I wanted to find the share of Se replaced by Te at which ZrSeS (single layer) has a lattice parameter a of 3.837 Å (tolerance 0.004 Å), so I ran MACE with MACE-MPA-0 at several settings. Of all the settings, only 0, 25, 50 and 75 % are open to me for runs.

At 0 %, the first result was 3.763 Å.

The value from my first run was too low, and that run had used the last setting available in that direction. That left one side only, so I tried 50 % and got 3.815 Å.

From a linear estimate based on the last two results, the target should lie near 71 %. I ran the closest available setting, 75 %, and got 3.835 Å.

That falls within the tolerance, so I did not need further runs. It took three runs in all.